We look for the pressure that brings the volume per atom of Ru (hcp) to 13.940 Å³, within 0.020 Å³, calculating each setting with GFN1-xTB in tblite. We can only run the calculations at 0, 2, 4 and 8 GPa.

The first run, at 0 GPa, gives 14.054 Å³. Our value is too high, and pressure lowers the volume per atom. The search therefore moves to 4 GPa, where we get 13.808 Å³.

A straight line through the last two runs reaches the target at about 1.9 GPa. The nearest available setting is 2 GPa, which gives 13.928 Å³. This meets the target of 13.940 Å³ within the tolerance. The search is complete.